At what pressure does the lattice parameter c of Sc2O3 (R-3c) come to 14.1399 Å, within 0.0100 Å? To answer this, we carried out PBE calculations with SIESTA. Runs could be performed only at 0, 2, 4 and 6 GPa.

Starting at 2 GPa, we obtain 14.2143 Å. At this point the value is too high. It is known that pressure usually shortens the lattice parameters. Following this, we chose 4 GPa, which gives 14.1415 Å. The result falls within the tolerance, which completes the search after two runs.